Band gap across crystals of three elements: searching for a target value

The question is which of 11 crystals of three elements has a band gap of 0.827 eV, within 0.200 eV. The band gap is calculated with PBE in GPAW, one candidate at a time. Here are the candidates with their mean atomic mass, which is known beforehand.

| candidate | structure | mean atomic mass (u) |
|---|---|---|
| ScInN2 | Amm2 | 46.95 |
| ZnPb2S3 | P3m1 | 95.99 |
| TaNbC2 | Fd-3m | 74.47 |
| Ni4SiGe | P-6m2 | 55.91 |
| CoNiPt | Imm2 | 104.24 |
| Ga3As2P | P6_3mc | 65.00 |
| CoNi2Sn6 | I4/mmm | 98.73 |
| CaClF | P4/nmm | 31.51 |
| SiCO4 | I-4 | 17.35 |
| MgNiBi | half-Heusler | 97.33 |
| HfSnO4 | I4_1/a | 60.20 |

For crystals of three elements, previous results suggest that the mean atomic mass and the band gap tend to move in opposite directions. So a candidate with a higher mean atomic mass is likely to have a smaller band gap.

1. Starting with CoNiPt, the result is 0.000 eV.
2. We are below the target, so I chose ZnPb2S3, which has a lower mean atomic mass (95.99 u). The calculation gives 0.938 eV.

So this crystal is the one, found after two runs.